Calculations with PBEsol in Quantum ESPRESSO 7.5 were used to find at which thickness of a film with (11-20) faces the density of states near the Fermi level of CoPd (WC type) came to 1.315 states/eV per atom, within 0.008 states/eV per atom. Runs were possible only at 4, 5.3, 6.6 and 8 Å.

A first run was made at 4 Å, giving 1.372 states/eV per atom. The value from the first run, made at the edge of the available settings, was too high. This left settings on one side only. 5.3 Å came next and gave 1.362 states/eV per atom.

Continuing the same way, the next run was made at 8 Å, giving 1.216 states/eV per atom. With the target between the values at 5.3 Å and 8 Å, the next setting was 6.6 Å, which gave 1.315 states/eV per atom. That value was close enough to 1.315 states/eV per atom, and the search stopped there, having taken four runs.